Here it is shown how one of 9 crystals of two elements can be found with a maximum atomic spin moment within 0.2 μB of 4.1 μB. Each calculation is made with LDA in CP2K 2026.2 and covers a single candidate. Before these calculations, the crystal structures had been relaxed with PBE.

Earlier calculations have provided the density of states near the Fermi level of all candidates. They are collected in the following table.

```
candidate,DOS within 0.2 eV of the Fermi level (states/eV per atom)
FeCu4 (R-3m),1.045
VO2 (rutile),0.538
MnGa (P2_13),0.851
MoO2 (P4_2/mnm),1.214
Mn3Sn (P6_3/mmc),1.092
FePb (P2_13),1.021
CrPb (NiAs type),0.796
MnO (rock salt),0.417
MnAs (NiAs type),0.627
```

Among crystals of two elements, a higher density of states near the Fermi level has mostly been found together with a smaller maximum atomic spin moment in earlier results. The search is guided by this rule.

1. To begin with, the maximum atomic spin moment of MoO2 is calculated. It is 0.0 μB.
2. The value is too low. The next candidate is therefore VO2, whose density of states near the Fermi level of 0.538 states/eV per atom is lower, and 1.1 μB is found for it.
3. This result is too low, so a crystal with a lower density of states near the Fermi level is chosen next: MnO, whose density of states near the Fermi level is 0.417 states/eV per atom. It gives 4.6 μB.

The search ends without a match. From the results obtained so far and the rule used to guide the search, the wanted crystal is expected to have a density of states near the Fermi level between 0.417 states/eV per atom and 0.538 states/eV per atom, but none of the untried candidates falls in that range. The closest result, 4.6 μB, was obtained for MnO.